Finding the share of Ti replaced by Hf at which Ti3NiSi4 (Pm) reaches a given lattice parameter a

The lattice parameter a of Ti3NiSi4 (Pm) depends on the share of Ti replaced by Hf. We seek the setting that gives 4.933 Å, within 0.006 Å, using calculations with LDA in SIESTA 5.4.2. Calculations are available only at the following settings: 0, 33.3, 66.7 and 100 %.

The first run, at 0 %, gives 4.916 Å.

The first run was placed at one end of the range of settings, and its result came out too low. Only settings on one side are left to try, so the search moves to 33.3 %, which gives 4.930 Å. This value is close enough to 4.933 Å, and the search is complete after two runs.